The aim is to find the shear strain between [110] and [001] at which ZnS (zinc blende) has a mean nearest-neighbour distance of 2.3266 Å (tolerance 0.0010 Å). Calculations were run with HISS in the unnamed code. The available settings are limited to 0, +2.25, +4.5 and +6.75 %.

At 0 %, the starting point, the result is 2.3338 Å. The first run used a setting at one end of the available range, and its value was too high. Only settings on one side therefore remain, and the next is +4.5 %, which gives 2.3200 Å. On a straight-line estimate the target falls at about +2.3 %, so the next run is at the nearest setting, +2.25 %. It gives 2.3267 Å. This meets the target within the tolerance, and the search finished after three runs.

Below is a complete list of the runs described in this section, in chronological order.

| strain (%) | mean nearest-neighbour distance (Å) |
|---|---|
| 0 | 2.3338 |
| 4.5 | 2.3200 |
| 2.25 | 2.3267 |